Which of these 12 films that contain phosphorus has an electron affinity of 3.57 eV, within 0.06 eV? We calculate the electron affinity for one candidate at a time, using PBE+D4 in CP2K 2026.2. A different method, PBEsol, was used earlier to relax the crystal structures.

Here is the band gap for each candidate, as found in earlier calculations:

| candidate | crystal structure | film | band gap (eV) |
|---|---|---|---|
| GaP(110) | zinc blende | 15.4 Å | 1.104 |
| In3AsP2(100) | I-4m2 | 4.2 Å | 1.672 |
| AlGaPN(11-20) | P3m1 | 3.5 Å | 2.506 |
| BP(10-10) | wurtzite | 8.3 Å | 0.768 |
| Al2InAs2P(010) | Cm | 8.1 Å | 1.272 |
| GaBP2(11-20) | P3m1 | 7.0 Å | 0.969 |
| Ca4P2O(100) | I4/mmm | 8.9 Å | 0.914 |
| Ga2AsP(11-20) | P3m1 | 7.8 Å | 1.568 |
| InP(110) | zinc blende | 6.2 Å | 0.622 |
| Al5As3P2(100) | Imm2 | 5.9 Å | 0.242 |
| Ga3In3As5P(100) | – | 12 Å, P at the surface | 0.953 |
| Ga2PN(11-20) | R3m | 3.5 Å | 2.408 |

To choose well, we use what earlier results show for films that contain phosphorus, namely that a larger band gap mostly comes with a smaller electron affinity. For GaBP2(11-20), the first one we try, the electron affinity is 4.25 eV. To bring the value down, we go to a crystal with a larger band gap: Ga2AsP(11-20), at 1.568 eV. This gives 3.69 eV. A linear estimate based on the last two results points to a band gap of about 1.696 eV. We pick In3AsP2(100), whose band gap of 1.672 eV is nearest among the remaining crystals, and get 3.60 eV. This crystal matches the target of 3.57 eV, so we are done after three runs.